Here we look for a thickness of a hydrogen-capped film with (111) faces that brings the band gap of Ge (diamond) to 0.17 eV. The tolerance is 0.02 eV. The runs use PBE in VASP. Keep the available settings in mind. They are 6.7, 10, 13.3 and 16.6 Å, and nothing in between.

The first try is at 13.3 Å, and it gives 0.24 eV. Too high. We do not yet know which way the setting should move. A second run at 16.6 Å gives 0.16 eV. The search ends here, after two runs, since this result meets the target within the tolerance.